### Selection of a crystal by net spin moment per atom from crystals that contain chromium

Among 10 crystals that contain chromium, we search for one with a net spin moment per atom of 0.20 μB, within 0.03 μB. Candidates are calculated one at a time with PBE+U in VASP.

The volume per atom of each candidate is known from earlier calculations:

| candidate | volume per atom (Å³) |
|---|---|
| Ca3CrCdO6 (R-3c) | 12.7 |
| YCr4Ni3O12 (Im-3) | 10.1 |
| Cr2In2Tl2O7 (P-3m1) | 18.6 |
| CrAu2F6 (P4_2/mnm) | 15.3 |
| Ba3CrNiO6 (R-3c) | 15.2 |
| Ba4Cr6WO16 (Fmm2) | 19.6 |
| Cr3CoO6 (Pc) | 9.9 |
| CrFeAg2O4 (C2) | 12.7 |
| CsRbCr2F8 (Pmmn) | 16.5 |
| Cr2O3F (Amm2) | 10.6 |

In crystals that contain chromium, earlier results link a larger volume per atom mostly to a smaller net spin moment per atom. This trend guides which candidate comes next.

We start with Cr2O3F, which gives 0.83 μB. The result is too high. Next is Cr2In2Tl2O7, whose volume per atom is larger (18.6 Å³), giving 0.20 μB. This is within tolerance of the target, 0.20 μB, so this crystal is the one sought. The search took two runs.